To find which of 10 crystals of space group Pc reaches a band gap of 5.511 eV (within 0.200 eV), I ran HSE06@PBE in GPAW on one candidate after another. All geometries had been relaxed with r2SCAN before I ran these calculations.

For each candidate I already had the mean atomic mass, shown in this table.

```json
[
  {"candidate": "Na2ZnSiO4", "mean atomic mass (u)": 25.4},
  {"candidate": "Zn2GeSnN4", "mean atomic mass (u)": 47.3},
  {"candidate": "RbKSnI6", "mean atomic mass (u)": 111.6},
  {"candidate": "Li2MgSnS4", "mean atomic mass (u)": 35.6},
  {"candidate": "Na2MgSiO4", "mean atomic mass (u)": 20.3},
  {"candidate": "Ag4TeSe", "mean atomic mass (u)": 106.3},
  {"candidate": "ZnCd2WN4", "mean atomic mass (u)": 66.3},
  {"candidate": "TaNbN2", "mean atomic mass (u)": 75.5},
  {"candidate": "ZnAg2SiSO3", "mean atomic mass (u)": 48.7},
  {"candidate": "MgZn3O4", "mean atomic mass (u)": 35.6}
]
```

For crystals of space group Pc, earlier results show that those with a higher mean atomic mass mostly have a smaller band gap, so I used that to guide the choice.

I began with ZnAg2SiSO3. Its band gap comes out at 2.104 eV. The value is too low, so Na2MgSiO4 is tried next for its lower mean atomic mass of 20.3 u. It gives 5.648 eV. So this is the crystal I was looking for.